Which strain along [001] under uniaxial stress gives Nb3WC2 (Cm) a uniaxial stress of −3.2 GPa, within 0.3 GPa? Runs with PET-OMat-S in UPET 0.3.1 settle the question. Calculations are available only at the following settings: -1, -0.5, +0.5 and +1 %.

Starting at −0.5 %, the value comes out as −1.6 GPa. Because more stretching needs more tensile stress and the value so far is too high, −1 % is the setting to try next. It gives −3.1 GPa. This meets the target of −3.2 GPa: −1 % gives −3.1 GPa, after two runs.